Status of the search among crystals of four elements for a wanted effective electron mass

This search covers 16 crystals of four elements. The target is an effective electron mass of 0.379 mₑ, with a tolerance of 0.020 mₑ, and I calculate the candidates singly with MS2 in VASP. All structures were relaxed beforehand with PBEsol, and I kept them fixed for the calculations reported here.

I start from earlier calculations, which give the minimum direct gap for every candidate:

\begin{tabular}{lr}
\hline
candidate & minimum direct gap (eV) \\
\hline
LiIn2CuSe4 (I-4) & 0.754 \\
MgAg2SiSe4 (I-4) & 1.561 \\
Sc2GaIn2N5 (Cm) & 2.134 \\
LaGa2BiO6 (P-3m1) & 2.841 \\
HfSi2SnO8 (I-4m2) & 3.335 \\
NbPb2BiO6 (Pmm2) & 1.732 \\
K2YTe2F (Cmmm) & 1.723 \\
BaCaCu4O4 (I-4m2) & 1.744 \\
Sr3HfTiO7 (I4mm) & 2.518 \\
ScInCu2O4 (C2/m) & 1.308 \\
AlGaInAs3 (Imm2) & 0.930 \\
BaCaTi2O6 (I-42m) & 2.358 \\
Sr2HfTiO6 (P4/mmm) & 2.911 \\
Y2Sc2GaN5 (R3m) & 1.464 \\
NaIn2AgS4 (C2/m) & 1.473 \\
LiGaTeS (R3m) & 1.914 \\
\hline
\end{tabular}

Earlier results for crystals of four elements show that those with a larger minimum direct gap mostly have a larger effective electron mass, and I used this to guide my choice.

I started with Sr3HfTiO7. Its effective electron mass comes out as 0.703 mₑ. Above target, so the next candidate is NbPb2BiO6, with a smaller minimum direct gap of 1.732 eV. It gives 0.575 mₑ. The value is above the target. I therefore chose Y2Sc2GaN5, with its smaller minimum direct gap of 1.464 eV, and got 0.303 mₑ. A straight line through the last two results puts the target at a minimum direct gap of about 1.539 eV. Of the remaining candidates, MgAg2SiSe4 comes nearest (1.561 eV), and it gives 0.163 mₑ. Against the rule of thumb, MgAg2SiSe4 took the result further from the target. The minimum direct gap is clearly not the only factor, and the search goes on. Since the result is too low, I moved to K2YTe2F, whose minimum direct gap is larger at 1.723 eV. The result is 0.363 mₑ. With this result, I have found the crystal I was looking for, after five runs.